## Matching a required band gap within crystals of space group R3m that contain sulfur

I am looking for a crystal among 13 crystals of space group R3m that contain sulfur whose band gap is 0.976 eV, give or take 0.100 eV. Each candidate is calculated separately with HSE06 in VASP. I did not relax the structures in this step. They had been relaxed with r2SCAN beforehand.

I start from the mean atomic mass, which is available for all candidates:

| candidate | mean atomic mass (u) |
|---|---|
| Cd5TeSeS3 | 86 |
| Zn3CdSe2S2 | 66 |
| Cd5Se4S | 91 |
| Zn2BeS3 | 39 |
| Zn2Cd2TeS3 | 72 |
| Sn4Te3S5 | 85 |
| Zn3Cd2SeS4 | 63 |
| Zn3Hg2TeS4 | 85 |
| AlCdSbS | 73 |
| AlCuS2 | 39 |
| Mg4CdSe2S3 | 46 |
| Mg3CdSeS3 | 45 |
| CaAlSbS | 55 |

Earlier results for crystals of space group R3m that contain sulfur show that those with a higher mean atomic mass mostly have a smaller band gap. This relation guides the choice among the candidates. I began with Sn4Te3S5. Its band gap comes out as 0.000 eV. That is too low, so the next candidate should have a lower mean atomic mass. I chose AlCdSbS, whose mean atomic mass is 73 u. It gives 1.030 eV. That matches the target of 0.976 eV, and the search ends after two runs.